The biaxial strain in the (111) plane required for the mean nearest-neighbour distance of RbCl (CsCl type) to reach 3.398 Å, within a tolerance of 0.004 Å, is located by a series of PBE runs in VASP. Calculations were restricted to 0, +1, +2 and +3 %.

At 0 %, a value of 3.464 Å is obtained. The value from the first run at an extreme setting was found to be too high, which left settings on one side only. +1 % was taken next and gave 3.429 Å.

From a straight line through the two most recent results, the target is expected at about +1.9 %. At +2 %, the nearest available setting, 3.399 Å is obtained. With this value, the target of 3.398 Å is reached within the tolerance after three runs, and the search was stopped.